Setting pressure so that Au2SiP2 (Cmcm) has the wanted lattice parameter a

PET-OMAD-S calculations in UPET 0.3.1 are used to find the pressure at which Au2SiP2 (Cmcm) has a lattice parameter a of 3.0299 Å, to within 0.0040 Å. The available settings are 0, 1.5, 3 and 4.5 GPa, and no runs can be made at other values.

At 0 GPa the calculation gives 3.0789 Å. The last result is too high, and pressure usually shortens the lattice parameters. The next run therefore uses 3 GPa and gives 3.0282 Å. This meets the target within the tolerance, and no further runs are needed. An interpolation between runs gives about 2.90 GPa for exactly 3.0299 Å.